The task is to pick, from 13 crystals of space group Cm, a crystal with an effective electron mass of 0.28 mₑ within 0.02 mₑ. We calculate the effective electron mass with GLLB-SC in GPAW, one candidate at a time. These calculations start from structures previously relaxed with PBE+D3(BJ). Earlier calculations give the minimum direct gap for every candidate, as listed in the following table.

| candidate | minimum direct gap (eV) |
|---|---|
| MgPbBr2Cl2 | 5.6 |
| PtSn2Se4S2 | 1.2 |
| Bi2Sb2Te4SeS | 0.7 |
| As4Se3S3 | 1.5 |
| Ga2TeSe | 1.3 |
| Cd3HgBr3Cl5 | 4.1 |
| GaInTeSe | 0.8 |
| Bi3SbTe4Se2 | 0.7 |
| Sb4Te4SeS | 0.5 |
| Ga4N3Cl3 | 3.9 |
| As4P3Br3 | 0.9 |
| W4TeS7 | 1.9 |
| Mo4Te3S5 | 1.2 |

Earlier results help here. Among crystals of space group Cm, those whose minimum direct gap is larger mostly have an effective electron mass that is larger, and this guides the choice.

A first calculation for Cd3HgBr3Cl5 yields an effective electron mass of 0.57 mₑ. Being above the target, this points to a smaller minimum direct gap, so we try As4Se3S3 at 1.5 eV. It yields 0.27 mₑ. That settles the search: this crystal is the one that was looked for.